Among 12 crystals that contain hafnium, we look for a bulk modulus of 252.86 GPa, allowing 5.00 GPa. Candidates are calculated one after another with PET-OMat-S in UPET 0.3.1.

For each candidate, the formation energy is already known from earlier calculations:

\begin{tabular}{lr}
\hline
candidate & formation energy (eV/atom) \\
\hline
Hf5SiN8 (F-43m) & -1.511 \\
ZrHf6C4N3 (R3m) & -1.380 \\
HfCrN2 (Pmm2) & -0.912 \\
HfTiCuBi3 (Pmm2) & 0.004 \\
Hf3RuN2 (Cc) & -0.997 \\
Zr3Hf2MoN6 (Cm) & -1.519 \\
Hf5SnN6 (C2/m) & -1.298 \\
HfNiSiGe (P2\_1/m) & -0.403 \\
HfAg3 (P6\_3/mmc) & 0.128 \\
Hf4AlInC2 (P-6m2) & -0.738 \\
Hf2AlCu (P4/mmm) & -0.234 \\
HfCo2 (cubic Laves) & -0.375 \\
\hline
\end{tabular}

Among crystals that contain hafnium, a higher formation energy has mostly gone with a lower bulk modulus in earlier results. We use this to pick candidates.

The first candidate is ZrHf6C4N3, with a bulk modulus of 237.75 GPa.

The value is too low, and Zr3Hf2MoN6, having a lower formation energy of -1.519 eV/atom, is therefore examined. It gives 249.90 GPa.

This is the crystal we were after, which completes the search.